### The pressure required for a given refractive index of BaBr2 (Pnma)

This entry determines the pressure at which BaBr2 (Pnma) attains a refractive index of 2.005, within a tolerance of 0.008. The calculations use PBEsol and were run in Quantum ESPRESSO. Calculations can be performed only at the following settings: 0, 2, 4 and 8 GPa.

At 8 GPa, the starting point, the result is 2.125. A value that is too high at the extreme setting used first confines the search to one side. Accordingly, the next run is made at 4 GPa and gives 2.043. On a linear estimate from the preceding two runs, the target should be met near 2.1 GPa. The next run is at 2 GPa, the nearest setting available, and gives 2.007. The run at 2 GPa, giving 2.007, satisfies the target of 2.005. In all, three runs were made.